Using the unnamed code with r2SCAN, we search for the pressure that brings the mean nearest-neighbour distance of Th5Sb3 (P6_3/mcm) to 3.1181 Å within 0.0040 Å. Only the settings 0, 2, 4 and 8 GPa are admissible for the calculations.

Starting from 0 GPa, the calculation gives 3.1927 Å.

The value obtained so far is too high. It is known that pressure usually brings the atoms closer together, so the search moves to 2 GPa and obtains 3.1716 Å.

A linear estimate from the last two points places the target near 7.1 GPa. We run the closest setting, 8 GPa, and obtain 3.1202 Å.

The result is close enough to the target of 3.1181 Å, so no further runs are needed.